**Using thickness of a film with (110) faces to adjust the minimum direct gap of GaAs (zinc blende)**

For GaAs (zinc blende), the minimum direct gap depends on the thickness of a film with (110) faces. We look for the setting that gives 1.17 eV, within 0.05 eV, using AM05 in SIESTA. Not every setting can be computed. The runs are limited to 4, 10, 16 and 22 Å.

Our first run is at 22 Å. It yields 0.80 eV. The opening run, at one extreme of the settings, fell short of the target. Because of this, only settings on one side are left. We try 10 Å next and obtain 1.16 eV. That is close enough to 1.17 eV, and we can stop here.